The question is which biaxial strain in the (0001) plane brings the mean nearest-neighbour distance of Mn3Fe3Sn2 (P-6m2) to 2.549 Å, within 0.003 Å. Calculations with PBE in the unnamed plane-wave code answer it. Runs are possible only at -3, -1.5, 0 and +1.5 %.

First setting: 0 %. Result: 2.534 Å.

So far the result is too low. Since stretching a crystal usually moves its atoms apart, the next setting is +1.5 %. It gave 2.548 Å. This is within the tolerance. The search ends.